Step by step: choosing the biaxial strain in the (001) plane for a wanted in-plane stress in Si3GeO8 (C2)

Here we want to know what biaxial strain in the (001) plane brings the in-plane stress of Si3GeO8 (C2) to −0.811 GPa, within a tolerance of 0.060 GPa. Each step is a calculation with rigid-ion Morse using LAMMPS. Before you choose, check which settings are available. The calculations exist only for -1.6, -0.8, +0.8 and +1.6 %.

The first calculation, at −0.8 %, gives −0.360 GPa.

So far the value is too high. Since more stretching needs more tensile stress, the next setting should lie on the side this points to, so we try −1.6 %. It gives −0.786 GPa.

Here the result matches the target of −0.811 GPa within the tolerance, and the search ends.